## Worked example: the thickness of a film with (110) faces at which Ca3BN3 (P4/mmm) reaches a given minimum direct gap

At what thickness of a film with (110) faces does the minimum direct gap of Ca3BN3 (P4/mmm) reach 1.744 eV, to within 0.008 eV? We answer this with calculations using HSE06@PBE in GPAW 26.7.0. All geometries were taken from earlier relaxations with PBEsol. The settings at which a run can be made are 5, 7.5, 10 and 12.5 Å, and none besides.

At 7.5 Å the calculation gives 1.823 eV. Since the result is too high and its trend is not yet known, a second calculation is carried out at 5 Å, giving 1.855 eV. This was a step in the wrong direction. A run at 10 Å, on the other side, returns 1.739 eV. That result is close enough to the target of 1.744 eV, and the search ends after three runs.